This search looks for the pressure that gives AlInSbP (Pmm2) a lattice parameter a of 4.1785 Å, to within 0.0040 Å. Each run is an r2SCAN calculation in VASP. The possible settings are 0, 0.5, 1 and 2 GPa. Values between them were not calculated.

The first run is made at 0 GPa. The result is 4.2123 Å.

The last result was too high. In general, pressure usually shortens the lattice parameters. This led to 0.5 GPa as the next setting, with a result of 4.2005 Å.

A linear estimate from the last two runs puts the target near 1.43 GPa. The closest setting is 1 GPa, which gives 4.1898 Å.

A straight line through the last two runs reaches the target at about 1.53 GPa. The nearest available setting is 2 GPa. It gives 4.1696 Å.

Between the neighbouring settings 1 GPa and 2 GPa, the result crosses the target of 4.1785 Å. Both results remain outside the tolerance. Of the two, 2 GPa comes closest, with 4.1696 Å. By a straight line, the target would be reached at about 1.56 GPa.